Adjusting share of Ga replaced by Be to reach a set lattice parameter a for Ga3SbAs2 (Cm)

Task: find the share of Ga replaced by Be at which the lattice parameter a of Ga3SbAs2 (Cm) reaches 13.653 Å, within 0.010 Å. Calculations use PBEsol in GPAW. Runs can only be made at the following settings: 0, 5.56, 8.33 and 16.67 %.

A first run at 8.33 % gives a value of 13.563 Å. Since the value is too low and one run does not show the trend, the next run is at 16.67 %. Result: 13.431 Å. By a linear estimate the target lies at about 2.6 %. The nearest setting, 0 %, is run next and gives 13.654 Å. This meets the target: at 0 % the value is 13.654 Å, after three runs.